To find the biaxial strain in the (111) plane that gives MgO (rock salt) a strain normal to the plane of -0.29 % (within 0.05 %), I ran VASP 6.6.1 with PBE at several settings. The calculations can only be done at -1.6, -0.8, +0.8 and +1.6 %, so those are the values to pick from.

The starting point was +1.6 %, which gave -0.53 %. The value so far is too low. We know that a crystal that is stretched in a plane usually gets thinner across it. So I tried -0.8 % next. It gives 0.26 %. Drawing a straight line through the last two points gives about +0.87 %. The closest I could run was +0.8 %, which gave -0.27 %. This lies within the tolerance of the target. The search took three runs.